At which biaxial strain in the (001) plane does the volume per atom of Ti8CN3 (C222) come to 12.906 Å³, within 0.020 Å³? This was answered with PET-MAD-S 1.6 calculations in UPET 0.3.1. Runs were possible only at 0, +1, +2 and +3 %.

At 0 %, the first run gave 12.754 Å³. It is known that stretching a crystal usually gives it more volume. Because the current value was too low, +1 % was chosen next. It gave 12.909 Å³. This was close enough to 12.906 Å³ to end the search. In total it took two runs.